Screening crystals of space group C2/m for a target formation energy

Among 16 crystals of space group C2/m, which one has a formation energy equal to -1.07 eV/atom, to within 0.07 eV/atom? We answer this by calculating the formation energy of candidates in turn, using r2SCAN in GPAW 26.7.0.

The known mean atomic masses of the candidates are these.

```
candidate	mean atomic mass (u)
Al5InN6	28
In2Pd3Bi2	138
Mo6C5	58
Ta2VC3	75
Pb10SeS9	122
W3Mo2Si10	68
Cd2Sn3O8	55
FeSe4	74
Zr2HfTiN4	58
LaZrAl8	45
Sc2AlIn3N6	45
TaNb3C4	63
Cu3BiTe4	114
Sc3In2N5	43
HfTi2V3N6	43
Ta2W2Mo3	145
```

Among crystals of space group C2/m, a higher mean atomic mass has mostly gone with a higher formation energy in earlier results, and this guides which candidate to try.

The first candidate is Sc2AlIn3N6, whose formation energy comes out at -0.83 eV/atom. That is too high, so we turn to a crystal with a lower mean atomic mass: Al5InN6, whose mean atomic mass is 28 u. It gives -1.03 eV/atom. With this result we have found the crystal sought, and the search ends.